At which biaxial strain in the (110) plane does the volume per atom of HfNb2N3 (I4/mmm) reach 11.49 Å³, within 0.01 Å³? We answer this with calculations using MACE-MPA-0 in MACE. We can only run the calculations at the following settings: 0, +0.5, +1 and +1.5 %. Values in between are not available.

For a start, we try +0.5 %, which gives 11.41 Å³. So far the value is too low. Here some physics helps: stretching a crystal usually gives it more volume. Following that, we try +1.5 % and get 11.57 Å³. A linear estimate based on the last two runs points to about +1.00 %. At +1 %, the nearest available setting, the result is 11.49 Å³. We have hit the target of 11.49 Å³ closely enough, so no more runs are needed. In total the search took three runs.